### Finding the strain along [010] under uniaxial stress that gives ZrRuSi2Ge2 (C2) a chosen volume per atom

We look for the strain along [010] under uniaxial stress at which the volume per atom of ZrRuSi2Ge2 (C2) reaches 15.605 Å³, within 0.010 Å³, using PBE in CP2K. Runs can only be done at -3, -2, -1 and 0 %.

The first run, at 0 %, gives 15.800 Å³.

Next comes -1 %, chosen because stretching a crystal usually gives it more volume and the value so far is too high. This run gives 15.738 Å³.

From a straight line through the two latest results, the target should lie near -3.1 %. The closest setting, -3 %, gives 15.601 Å³.

That is close enough to the target of 15.605 Å³, and the search stops here.